Among crystals of space group P3m1 that contain gold, a crystal with the wanted minimum optical phonon frequency

One candidate at a time, PET-OMat-S calculations in UPET give the minimum optical phonon frequency of 11 crystals of space group P3m1 that contain gold, with the aim of reaching 118.7 cm⁻¹ within 3.0 cm⁻¹.

Values of the bulk modulus for all candidates come from earlier calculations and are shown here.

| candidate | bulk modulus (GPa) |
|---|---|
| AgAuSn2 | 62 |
| LaZnAuBi2 | 41 |
| InNiAuSn | 86 |
| CdAg2Au | 86 |
| Al3CoAu | 123 |
| CuAgAu3Sn3 | 74 |
| InAuPdSb | 79 |
| InCuAuBi | 70 |
| InNi3AuBi | 116 |
| InAgAu4Sn6 | 58 |
| CuAuBiSb | 74 |

Since earlier results for crystals of space group P3m1 that contain gold show a higher bulk modulus mostly going with a higher minimum optical phonon frequency, the bulk modulus is used to guide the choice.

The first result is that of InAuPdSb: 63.9 cm⁻¹. This is below the target, and Al3CoAu is chosen next for its higher bulk modulus of 123 GPa. It yields 117.6 cm⁻¹. The crystal therefore meets the condition, and no further candidates need to be checked.